The goal is a crystal with a lattice parameter a of 3.73 Å, within 0.05 Å, from among 11 crystals of space group I4/mmm that contain carbon. Each candidate is computed separately using AM05 in VASP. The mean atomic mass of each candidate is already known and is listed below.

```
candidate  mean atomic mass (u)
Zr4CN3                    52.37
CaC2                      21.37
BaC2                      53.78
Hf4CN3                    96.00
Sc2AlC2                   28.18
Sc2GaC2                   36.73
YNi2B2C                   39.99
Li2YB2C                   22.74
Sc2PC2                    28.98
Sc2BC2                    24.95
SrC2                      37.21
```

Earlier results for crystals of space group I4/mmm that contain carbon show that those with a higher mean atomic mass mostly have a larger lattice parameter a. This guides the choice. The first candidate is Sc2PC2. Its lattice parameter a comes out as 3.30 Å. The value lies below the target. Next comes Zr4CN3, which has a higher mean atomic mass, namely 52.37 u, and gives 4.58 Å. A straight line through the two most recent points reaches the target at a mean atomic mass of roughly 36.84 u. The nearest candidate left is Sc2GaC2, at 36.73 u, and its result is 3.31 Å. By a linear estimate from the last two results, the target corresponds to a mean atomic mass near 41.90 u. YNi2B2C, with 39.99 u, is the closest remaining candidate and gives 3.50 Å. The search yields no result. By the rule of the search and the values obtained so far, the required mean atomic mass is between 39.99 u and 52.37 u. The candidates not yet tried all fall outside this range. The closest value, 3.50 Å, belongs to YNi2B2C.